This section searches 14 tin-doped crystals for one with a substitution energy of 5.941 eV. A deviation of 0.200 eV is allowed. Each candidate is calculated separately with SevenNet-0 in SevenNet 0.13.0. For each candidate, the change in volume per atom is already known from earlier work. The table shows these values.

```
candidate,crystal structure,defect,change in volume (%)
Mg2Si,antifluorite,"Sn-doped, cell of 48 atoms",1.26
In2SbAs,R3m,"Sn-doped, cell of 28 atoms",0.71
AlInCdO4,R3m,"Sn-doped, +1.5% biaxial strain in the (0001) plane, cell of 28 atoms",0.55
Ta2Si,I4/mcm,"Sn-doped, cell of 24 atoms",0.81
Al4Ga4As5P3,Pm,"Sn-doped, cell of 32 atoms",1.22
Li4GaAu2Pb,R3m,"Sn-doped, cell of 32 atoms",-1.31
Sc3Al2N5,R-3m,"Sn-doped, cell of 40 atoms",1.52
ZnSe,wurtzite,"Sn-doped, cell of 36 atoms",2.33
InAgAu3,P3m1,"Sn-doped, cell of 30 atoms",0.26
BPO4,I-4,"Sn-doped, cell of 30 atoms",7.38
Ga3InAs4,P-43m,"Sn-doped, cell of 32 atoms",1.61
TaNb2CN2,P3m1,"Sn-doped, cell of 24 atoms",1.61
C,Ia-3,"Sn-doped, cell of 32 atoms",8.41
MoSiGe,I4mm,"Sn-doped, cell of 27 atoms",1.50
```

We use a trend to guide the search. For tin-doped crystals, earlier results link a larger change in volume per atom to a higher substitution energy in most cases.

I started with Sn-doped InAgAu3. The calculation gives 0.130 eV. The result falls short of the target. The next crystal needs a larger change in volume per atom. Sn-doped BPO4 fits this with 7.38 %. Its result is 5.319 eV. A straight line through the last two results puts the target at a change in volume per atom of about 8.23 %. Of the remaining candidates, Sn-doped C comes nearest, with 8.41 %. It gives 6.013 eV. With 6.013 eV, Sn-doped C is a match. In total, three runs were made.